Among 13 crystals that contain lutetium, one with a formation energy of -2.4448 eV/atom to within 0.1000 eV/atom was sought. Candidates were calculated one at a time with MACE-MPA-0 in MACE. For reference, the table below lists the mean nearest-neighbour distance of all candidates, taken from earlier calculations.

```
candidate	mean nearest-neighbour distance (Å)
Lu2MgGa (Heusler)	3.11
La2LuScO6 (P4/mmm)	2.22
Lu2CuS4 (I4/mmm)	2.40
LuBiO3 (P3m1)	2.29
LuPd2Si2 (I4/mmm)	2.51
LuScO3 (R-3c)	2.03
LuNi5 (P6/mmm)	2.48
LaLu2AlO6 (I4/m)	2.01
Lu2MgSnO6 (P4/mmm)	2.07
LuInO3 (P3m1)	2.20
LuYTa2O8 (C2)	1.97
Lu2Al2SiGe (Imm2)	2.61
La2LuYO6 (P3m1)	2.34
```

In earlier results for crystals that contain lutetium, a larger mean nearest-neighbour distance usually came with a higher formation energy. Candidates were selected with this in mind.

Calculation starts with LuInO3, which gives -2.6774 eV/atom.

Since the value is below the target, the next choice is LuBiO3, whose mean nearest-neighbour distance is larger at 2.29 Å. The result is -2.5134 eV/atom.

This crystal is therefore the one sought, and the search ends here.